The aim of this search is to find which of 8 crystals of four elements has a volume per atom of 15.6 Å³, within 0.1 Å³. The volume per atom is calculated with PBE+U in VASP for one candidate at a time. The mean atomic mass of every candidate is already known and is listed in the following table.

```
candidate,mean atomic mass (u)
NaTi2CoO6 (P4mm),27.37
Sr2MnGa2O6 (Cmce),42.33
Ba2NiGe2O7 (P2_12_12),49.22
CrCoAg2F7 (Imma),41.79
BaSrV2O6 (P6_3/mmc),42.28
Nd3Eu2Ge3C (P6_3/mcm),107.39
NaNiSbO4 (Imma),38.21
KNaNiF4 (P4/mmm),28.11
```

The choice was guided by a trend seen in earlier results for crystals of four elements, namely that a higher mean atomic mass mostly comes with a larger volume per atom.

For Sr2MnGa2O6, the first candidate, the volume per atom is 16.2 Å³. The value exceeds the target, and the search therefore moves to a lower mean atomic mass. For NaNiSbO4, with a mean atomic mass of 38.21 u, the result is 12.8 Å³. This is too low, so a crystal with a higher mean atomic mass is tried next: BaSrV2O6, whose mean atomic mass is 42.28 u. It gives 13.1 Å³. Within the three runs that were made, no crystal reached the target. The remaining window for the mean atomic mass, bounded by 42.28 u below and 42.33 u above, follows from the results and from the rule that directed the search, and none of the untried candidates lies inside it. The nearest value obtained was that of Sr2MnGa2O6, 16.2 Å³.